The strain along [110] under uniaxial stress is sought at which BaSr2Sn3O9 (P4/mmm) has a volume per atom of 13.733 Å³ (tolerance 0.008 Å³). Runs are done with PBEsol in VASP 6.6.1. Only 0, +0.8, +1.6 and +2.4 % are available as settings for the runs.

At 0 %, the first calculation yields 13.623 Å³. Status: the value is too low. It is known that stretching a crystal usually gives it more volume. Setting +1.6 % lies on the side this indicates, and its result is 13.734 Å³. The search ends here, since the result is close enough to the target. Total: two runs.